Which of the point defects in crystals that contain oxygen has the wanted change in volume per atom?

Which of 14 point defects in crystals that contain oxygen has a change in volume per atom of 4.1 %, within 0.3 %? I calculate the change in volume per atom with PBE in the unnamed code, one candidate at a time.

For each candidate, the distance to the site's neighbours is known from earlier calculations and is given here.

| candidate | crystal structure | defect | mean distance to neighbours (Å) |
|---|---|---|---|
| Ba2MnO3 | C2/c | Ga-doped, cell of 24 atoms | 1.887 |
| CoPdO2 | R-3m | Cl-doped, cell of 28 atoms | 2.133 |
| Be3CuO4 | Amm2 | Cl-doped, cell of 32 atoms | 2.170 |
| SrFe2P4O14 | P-1 | Ti-doped, cell of 42 atoms | 1.965 |
| MnO2 | P4_2nm | N-doped, cell of 36 atoms | 1.858 |
| MgBe3O4 | I-42m | Ga-doped, cell of 64 atoms | 2.001 |
| Ru2O3 | C2/c | 4.17% F | 2.209 |
| LiAgO | P-42m | Pb-doped, cell of 24 atoms | 2.307 |
| Sc2O3 | R-3c | 25% Pb | 2.429 |
| Mg2SiO4 | spinel | Ag-doped, cell of 56 atoms | 2.251 |
| SnSiO4 | Cmmm | Nb-doped, cell of 24 atoms | 2.043 |
| Hf5N5O2 | C2/m | V-doped, cell of 36 atoms | 2.139 |
| In2PO5 | P-1 | N-doped, cell of 32 atoms | 1.607 |
| Si2GeO6 | C2 | B-doped, cell of 36 atoms | 1.476 |

I choose the next candidate using a trend from earlier results: in point defects in crystals that contain oxygen, a larger distance to the site's neighbours mostly comes with a larger change in volume per atom. I start with Nb-doped SnSiO4, whose change in volume per atom comes out as -0.2 %. The result lies below the target. Next I take Sc2O3 with 25% Pb, with a larger distance to the site's neighbours of 2.429 Å, and obtain 8.6 %. A straight line through the last two results puts the target at a distance to the site's neighbours of about 2.232 Å. Of the crystals left, Ag-doped Mg2SiO4 comes nearest, with 2.251 Å, and it gives 1.6 %. If I draw a straight line through the last two results, the target falls at a distance to the site's neighbours of about 2.315 Å. The closest remaining candidate is Pb-doped LiAgO, at 2.307 Å, and it yields 4.3 %. So this is the crystal the search was after, and I stop here.